The question was at which pressure the lattice parameter a of AlGaIn2S6 (P-6m2) reached 3.9450 Å, within 0.0020 Å. We answered it with PBEsol calculations in GPAW. The answer had to come from runs at 0, 1, 2 and 3 GPa. Those were the only settings allowed.

The search began at 0 GPa, which gave 3.9600 Å.

We had a value that was too high. The physics was clear: pressure usually shortens the lattice parameters. So 1 GPa came next. Its result was 3.9450 Å.

That met the tolerance. The search was over after two runs.